Among 11 crystals that contain manganese, which one has a maximum atomic spin moment of 3.28 μB, within 0.06 μB? We calculate the maximum atomic spin moment one candidate at a time with WC in SIESTA. The earlier calculations give us the volume per atom of every candidate, as the table shows:

| candidate | structure | volume per atom (Å³) |
|---|---|---|
| Sr2MnCoO5 | P4/mmm | 12.075 |
| Mn3Zn4Ag | Cmmm | 13.490 |
| Mg2Mn2Te3Se | P3m1 | 23.858 |
| MnWO4 | P2/c | 11.268 |
| BaSrMnCoO5 | Pmmm | 12.650 |
| Mn2Fe3Ni | P4/mmm | 10.906 |
| MnFePd2 | I-4m2 | 13.619 |
| MnRuO3 | R3c | 10.014 |
| Mn3Zn4Pt | Cmmm | 13.317 |
| MnPd | CsCl type | 14.396 |
| MnS | R-3m | 16.218 |

We lean on earlier results for crystals that contain manganese here, which show that those with a larger volume per atom mostly also have a larger maximum atomic spin moment.

The first calculation is for MnS, and the result is 4.10 μB. The value lies above the target. A crystal with a smaller volume per atom should help, so MnWO4 (11.268 Å³) is next, giving 4.38 μB. The rule of thumb let us down with MnWO4, whose result moved away from the target. The volume per atom is only part of the picture, and we continue. We're above the target, so we pick MnRuO3, whose volume per atom of 10.014 Å³ is smaller. That gives 3.30 μB. That settles it: this crystal is the one we were looking for.